# Finding the biaxial strain in the (001) plane that gives CsPH2O4 (P2_1) the wanted band gap

Task: find the biaxial strain in the (001) plane at which the band gap of CsPH2O4 (P2_1) reaches 6.127 eV, within 0.008 eV. We answer this with r2SCAN calculations in the unnamed code. Pick the setting from this list: -2.4, -1.6, -0.8 and 0 %. Other values cannot be run.

First we calculate at 0 %. This gives 5.966 eV.

The first setting was at the edge of the range. Its result is too low. The remaining settings all lie on one side of it. Next comes -1.6 %, which gives 6.080 eV.

A straight line through the last two runs reaches the target at about -2.26 %. The nearest available setting is -2.4 %. It gives 6.132 eV.

This is within the tolerance, so the search ends.

Here are all the runs, listed in the order in which they were done.

| strain (%) | band gap (eV) |
|---|---|
| 0 | 5.966 |
| -1.6 | 6.080 |
| -2.4 | 6.132 |